The task is to find, among 9 films with (100) faces, one with an electron affinity of 3.83 eV to within 0.04 eV. I run PBE in GPAW 26.7.0 for one candidate after another.

The band gap of each candidate is known from earlier calculations and is listed below.

| candidate | crystal structure | film | band gap (eV) |
|---|---|---|---|
| Si5Ge2C(100) | I-4 | 10.5 Å | 0.4 |
| AlGa4Sb5(100) | Imm2 | 4.4 Å | 1.0 |
| AlB2N3(100) | Imm2 | 6.8 Å | 2.2 |
| In2AsP(100) | Pmn2_1 | 4.3 Å | 1.7 |
| Si2Sn(100) | C2/m | 12.3 Å, H-capped | 0.6 |
| Al2AsP(100) | P-4m2 | 17.9 Å | 1.0 |
| Al3As2N(100) | I-4m2 | 3.8 Å | 1.0 |
| Cs2Se3(100) | Cmc2_1 | 12.2 Å | 0.9 |
| ZrO2(100) | I4_1/amd | 6.0 Å | 3.6 |

Earlier results for films with (100) faces show that those with a larger band gap mostly have a smaller value of electron affinity. I use this to choose the next candidate. The first candidate is Cs2Se3(100), with an electron affinity of 3.51 eV. Below the target. A crystal with a smaller band gap comes next, Si5Ge2C(100) with 0.4 eV, giving 4.39 eV. Linear estimate from the last two runs: a band gap of about 0.7 eV. Of those left, Si2Sn(100) (0.6 eV) is nearest and gives 3.86 eV. That matches the target of 3.83 eV within the tolerance, and I stop after three runs.